# Al2GaAs3 (I-4m2): biaxial strain in the (110) plane required for a given band gap

Task: find the biaxial strain in the (110) plane that brings the band gap of Al2GaAs3 (I-4m2) to 1.041 eV (tolerance 0.020 eV). Method: LDA, program: GPAW. Runs can be carried out at 0, +1, +2 and +3 % and at no other setting.

A first calculation at 0 % returns 1.257 eV.

The first run lies at a limit of the range, and its result is too high. Only one direction is left. The run at +1 % gives 1.156 eV.

From the last two runs, a straight line puts the target near +2.1 %. Taking the closest setting, +2 %, gives 1.047 eV.

The deviation from the target 1.041 eV is within the tolerance. The search ends here.